Target density for TiO2 (P4_2/mnm): a scan over share of Ti replaced by Hf

At which share of Ti replaced by Hf does TiO2 (P4_2/mnm) have a density of 8.20 g/cm³, to within 0.30 g/cm³? We address this with PBE calculations in CP2K 2026.2. Runs were possible only at the settings 0, 25, 50, 75 and 100 %.

At 0 %, the calculation yields 4.13 g/cm³. Since the first setting lies at one end of the range, a result that is too low leaves only one side open. The search moves to 50 %. This run gives 6.91 g/cm³.

A straight line through the last two runs reaches the target at about 73 %. The nearest available setting is 75 %. It gives 8.15 g/cm³. The tolerance is met, and the search stops after three runs.